The question is simple: for which share of Te replaced by Se does the maximum zone-centre vibration frequency of CdTe (zinc blende) come to 155.5 cm⁻¹, within a margin of 2.0 cm⁻¹? Calculations with PET-MAD-S 1.6 in UPET supply the answer. The calculations can only be run at a fixed set of settings, however: 0, 25, 50, 75 and 100 %.

A first calculation at 50 % comes out at 165.2 cm⁻¹.

The result lies above the target. To learn which way to move, we need a second point, so the next run is at 100 %. It comes out at 176.5 cm⁻¹.

If the last two results are joined by a straight line, the target lies at about 7 %. The nearest setting available, 0 %, gives 138.8 cm⁻¹.

The target lies between the results at 0 % and 50 %, so the next run is at 25 %, between the two. It gives 156.7 cm⁻¹.

That is within the tolerance, so the search stops here.